Which of the 12 crystals that contain potassium reaches a minimum direct gap of 2.1 eV, within 0.2 eV? We answer this by calculating candidates one at a time with HSE06@PBE in GPAW 26.7.0. We did not relax the structures with the same method. They had been relaxed with PBEsol before these calculations. To guide the choice, the table gives the mean atomic mass of every candidate, which we already have.

```
candidate	structure	mean atomic mass (u)
KZnF3	cubic perovskite	32.29
KYMgN2	P-4m2	36.06
K2MgH4	I4/mmm	15.22
KNaF2	R-3m	25.02
KNbO3	Amm2	36.00
K2InAgCl6	Fm-3m	51.36
KCdF3	cubic perovskite	41.70
K2NbBiO6	Fm-3m	47.61
KNbO3	P4mm	36.00
K3P	P6_3/mmc	37.07
K2Al2Sb2O7	P-3m1	37.51
KGaSiO4	P6_3	28.70
```

We let earlier results guide the search. For crystals that contain potassium, those with a higher mean atomic mass have mostly shown a smaller minimum direct gap.

A first run for KNaF2 yields 8.3 eV. Too high. We therefore moved to a higher mean atomic mass and took K2InAgCl6, with 51.36 u. It yields 2.2 eV. That matches the target of 2.1 eV within the tolerance, and the search ends after two runs.